### Screening crystals that contain cadmium by bulk modulus

The question was which of 13 crystals that contain cadmium has a bulk modulus of 67.4 GPa, within 3.0 GPa. I calculated the bulk modulus one candidate at a time with PET-OMAD-S in UPET 0.3.1. I have listed the mean nearest-neighbour distance for every candidate below, as known from earlier calculations.

```
candidate          mean nearest-neighbour distance (Å)
Zn2Cd2SeS3 (P3m1)                               2.4065
CdHgS2 (P3m1)                                   2.5304
MgIn4CdS8 (F-43m)                               2.5288
CdPb2Se3 (P-3m1)                                2.9350
MgCdHgTe3 (Imm2)                                2.8008
ZnCd4SeS4 (Cm)                                  2.4564
CdZnS2 (P3m1)                                   2.3726
HgCdTe2 (R3m)                                   2.8162
ZnCd4Se2S3 (Imm2)                               2.4694
CdHgW2O8 (P2)                                   1.9104
MgZnCdS3 (P3m1)                                 2.3975
MgCdO2 (I-42d)                                  2.0320
CdGeAs2 (Aem2)                                  2.4644
```

Earlier results for crystals that contain cadmium show that those with a larger mean nearest-neighbour distance mostly have a lower bulk modulus, so I used that to guide the choice. I started with MgZnCdS3, which gave 62.1 GPa. With the result too low, CdZnS2 came next because of its smaller mean nearest-neighbour distance (2.3726 Å). It gave 66.1 GPa. This one fits, and the search ended after two runs.